Selecting among films that contain tungsten by surface energy

Among 11 films that contain tungsten, the search looks for one with a surface energy of 1.78 J/m², within 0.10 J/m². Each candidate is calculated separately with PBEsol in the unnamed plane-wave code.

Earlier calculations give the mean nearest-neighbour distance of each candidate, listed below.

\begin{tabular}{lrrr}
\hline
candidate & crystal structure & film & mean nearest-neighbour distance (Å) \\
\hline
W4Mo(010) & Fmmm & 4.5 Å & 2.57 \\
CaWO4(101) & I4\_1/a & 14.2 Å & 1.88 \\
Ir3W(10-11) & P6\_3/mmc & 6.4 Å & 2.61 \\
YWO4(010) & Cmmm & 3.4 Å & 2.02 \\
W6Mo(110) & C2/m & 8.7 Å & 2.61 \\
Ta3WMo2(101) & P4/mmm & 12.1 Å & 2.70 \\
TaWMo3(010) & Cm & 8.9 Å & 2.65 \\
TiWC2(11-20) & R-3m & 4.6 Å & 2.08 \\
VWN2(100) & Imm2 & 9.8 Å & 2.05 \\
ThWB4(010) & Cmmm & 9.6 Å & 2.03 \\
WP2(100) & C2/m & 11.1 Å & 2.40 \\
\hline
\end{tabular}

In films that contain tungsten, the surface energy is mostly higher when the mean nearest-neighbour distance is larger, as earlier results show. The search uses this trend to pick candidates. Calculation of TaWMo3(010) comes first and gives 3.19 J/m². The result lies above the target. Next is WP2(100), whose mean nearest-neighbour distance of 2.40 Å is smaller, and the calculation gives 1.80 J/m². This crystal meets the target of 1.78 J/m², found after two runs.